Determination of the pressure at which Be (hcp) attains a specified lattice parameter c

The question considered is which pressure brings the lattice parameter c of Be (hcp) to 3.5356 Å, with a tolerance of 0.0030 Å. It is answered by PET-OMAD-S calculations in UPET. Results exist for the settings 0, 1.5, 3, 4.5 and 6 GPa only. Intermediate settings were not computed.

The search begins at 0 GPa, where the result is 3.5510 Å.

As pressure usually shortens the lattice parameters, and the value obtained so far was too high, the search continued with 3 GPa. The result was 3.5245 Å.

A straight line through the last two runs reaches the target at about 1.7 GPa. The nearest available setting is 1.5 GPa, which gives 3.5375 Å.

This value lies within the tolerance of the target, and the search stops after three runs.